WTeS (P-6m2): biaxial strain in the (0001) plane required for a given strain normal to the plane

This report covers a search for the biaxial strain in the (0001) plane that gives WTeS (P-6m2) a strain normal to the plane of 1.261 % within 0.100 %, based on LDA calculations in Quantum ESPRESSO. No settings other than -2.4, -1.2, +1.2 and +2.4 % can be run.

At +2.4 %, the first calculation yields −1.223 %. The result so far is too low, and a crystal that is stretched in a plane usually gets thinner across it. On that basis the search continues with −1.2 %, which returns 0.634 %. Fitting a straight line to the last two results puts the target near −2.4 %. A run at −2.4 %, the nearest available setting, yields 1.245 %. This meets the target: at −2.4 % the value is 1.245 %, after three runs.

All runs from this section are given below in order of execution.

```
strain (%),normal strain (%)
2.4,-1.223
-1.2,0.634
-2.4,1.245
```